**The shear strain between [110] and [001] at which CaF2 (fluorite) reaches a chosen mean nearest-neighbour distance**

Using PBEsol as run in the unnamed plane-wave code, calculations are performed for CaF2 (fluorite) at several values of the shear strain between [110] and [001] until its mean nearest-neighbour distance lies within 0.0010 Å of 2.3375 Å. Runs can be carried out only at 0, +1.12, +2.25 and +3.38 %, so the answer has to be found among these settings.

As a starting point, a run at 0 % yields 2.3472 Å. With the first run at an extreme setting and its value too high, all remaining choices lay on one side. Of these, +1.12 % was taken next. Its result was 2.3381 Å. This is close enough to the target to end the search, which took two runs in total.